# Finding a wanted elastic constant C11 among crystals of space group P3m1

In this section I look among 10 crystals of space group P3m1 for one whose elastic constant C11 is 160.87 GPa, to within 10.00 GPa. Each candidate was calculated in turn with PBE, using the unnamed code.

For each candidate I already have the volume per atom from previous calculations, which the following table lists.

```
candidate,volume per atom (Å³)
YAlP2,25.9
Ga2PN,16.1
Mg4SiSn3As8,27.6
ZnCd5SeS5,25.6
MgZnSe2,25.3
YScInN3,13.1
WSi3C4,11.1
LiInTeSe,24.9
Zn3TeS2,23.1
Mg4SiSn3P8,24.7
```

My choice is guided by earlier results for crystals of space group P3m1, in which those with a larger volume per atom mostly show a lower elastic constant C11.

The search starts with YScInN3. Its elastic constant C11 is 327.83 GPa. As the value is too high, I went on to Mg4SiSn3P8, whose volume per atom of 24.7 Å³ is larger. The calculation gives 86.70 GPa. As the value is too low, I went on to Zn3TeS2, whose volume per atom of 23.1 Å³ is smaller. The calculation gives 99.43 GPa. The straight line through the previous two points meets the target at a volume per atom near 15.4 Å³. I chose Ga2PN, at 16.1 Å³, as the nearest remaining candidate and found 165.08 GPa. This is the crystal I was looking for, so the search ends here, after four runs.